The task for ScNi (CsCl type) is to find the biaxial strain in the (001) plane that brings its strain normal to the plane to −1.6 %, within 0.3 %, using PBEsol calculations in VASP. Of all possible settings, only -3, -1.5, +1.5 and +3 % can be used in a run.

First run at −1.5 %: 1.3 %. Current result is too high, and a crystal that is stretched in a plane usually gets thinner across it. That points to +1.5 %, which comes out at −1.5 %. That is within tolerance, so the search stops here.